## Pressure as a means to set the density of WGeO4 (P4/mmm)

For WGeO4 (P4/mmm), the density is to reach 9.70 g/cm³, within 0.02 g/cm³. The pressure needed for this is found with PBEsol calculations in Quantum ESPRESSO 7.5. The available runs are limited to 0, 3, 6 and 12 GPa.

At 0 GPa, the first run gives 9.27 g/cm³. So far the value is too low. It is known that pressure raises the density. The search therefore moves to 3 GPa, which gives 9.39 g/cm³. A straight line through the last two runs reaches the target at about 10.7 GPa. The nearest setting available is 12 GPa. It gives 9.71 g/cm³. The result is close enough to the target. The search took three runs.

The following table gives every run in this section, in the order in which it was carried out.

```
pressure (GPa),density (g/cm³)
0,9.27
3,9.39
12,9.71
```